We seek, among 14 crystals that contain fluorine, a crystal with a mean nearest-neighbour distance of 1.99 Å to within 0.03 Å. Each candidate is calculated in turn with CHGNet 0.3.0, using the chgnet package.

What is known in advance is the mean atomic mass of each candidate, set out below.

| candidate | mean atomic mass (u) |
|---|---|
| CsRbGeF6 (F-43m) | 45.0 |
| CuSnPF (P4/mmm) | 58.1 |
| CaPdF4 (I4/mcm) | 37.1 |
| MgF2 (fluorite) | 20.8 |
| MnF2 (rutile) | 31.0 |
| CoSnPF (P4/mmm) | 56.9 |
| Fe2OF3 (Amm2) | 30.8 |
| Ni2PF (R-3m) | 41.8 |
| SrCuTeF (P4/nmm) | 74.4 |
| Hf2SeSF4 (P4/mmm) | 68.0 |
| TiF3 (ReO3 type) | 26.2 |
| BeF2 (P6_222) | 15.7 |
| Ba2Fe2Se2OF2 (I4/mmm) | 66.5 |
| CsLaNF (R3m) | 76.2 |

In earlier results for crystals that contain fluorine, the mean atomic mass and the mean nearest-neighbour distance have mostly risen together, so that a higher mean atomic mass points to a larger mean nearest-neighbour distance. This serves as a guide for the search.

The first candidate is CsLaNF, whose mean nearest-neighbour distance comes out as 2.68 Å. Since the result exceeds the target, we turn to a lower mean atomic mass and take TiF3, with 26.2 u, which gives 1.97 Å. This meets the target 1.99 Å within the tolerance, and the search among the crystals concludes after two runs.